### Finding a crystal with a chosen volume per atom among crystals of two elements

Search over 9 crystals of two elements for a volume per atom of 9.7 Å³, within 0.7 Å³. One PBE+D3(BJ) calculation per candidate, run in VASP. Known mean atomic mass of each candidate:

| candidate | structure | mean atomic mass (u) |
|---|---|---|
| CdI2 | P-3m1 | 122.07 |
| SrCl2 | fluorite | 52.84 |
| GaSe | P6_3/mmc | 74.35 |
| WS2 | C2/m | 82.65 |
| Na2F | P3m1 | 21.66 |
| TiC | WC type | 29.94 |
| MgH2 | rutile | 8.77 |
| SrO | P6_3/mmc | 51.81 |
| MoTe2 | Pmn2_1 | 117.05 |

The choice of candidates follows a trend seen earlier for crystals of two elements. Those with a higher mean atomic mass mostly have a larger volume per atom.

Starting with WS2: 17.4 Å³.

Above target. Next is SrO, with a lower mean atomic mass of 51.81 u: 20.3 Å³.

SrO went the wrong way despite its mean atomic mass, so the mean atomic mass alone does not decide. Continuing. To bring the value down, MgH2 is chosen for its lower mean atomic mass (8.77 u). Result: 9.8 Å³.

The result is close enough to 9.7 Å³, and the search ends with this crystal.